**How to screen crystals that contain oxygen for a target band gap**

This search goes through 13 crystals that contain oxygen to find one with a band gap of 2.3 eV, within 0.1 eV. The band gap is calculated with revPBE in the unnamed plane-wave code, one candidate at a time.

To guide the choice, the table below gives the known mean atomic mass for every candidate.

```
candidate                  mean atomic mass (u)
MgAl2O4 (spinel)                           20.3
Ga2O3 (corundum)                           37.5
CdAl2O4 (spinel)                           32.9
CeO2 (fluorite)                            57.4
MgO2H2 (P-3m1)                             11.7
ZnO (wurtzite)                             40.7
BaZrO3 (cubic perovskite)                  55.3
PbZrO3 (cubic perovskite)                  69.3
LaAlO3 (cubic perovskite)                  42.8
K2O (antifluorite)                         31.4
MgO (rock salt)                            20.2
SiO2 (P4_12_12)                            20.0
Li2O (antifluorite)                        10.0
```

What do earlier results for crystals that contain oxygen tell us? Mostly, a higher mean atomic mass goes together with a smaller band gap, and we will let this guide the choice.

Starting with BaZrO3, the calculation yields 3.2 eV. That is too high, so next is a crystal with a higher mean atomic mass: PbZrO3, at 69.3 u. It gives 2.4 eV. Here we have found the crystal we wanted, after two runs.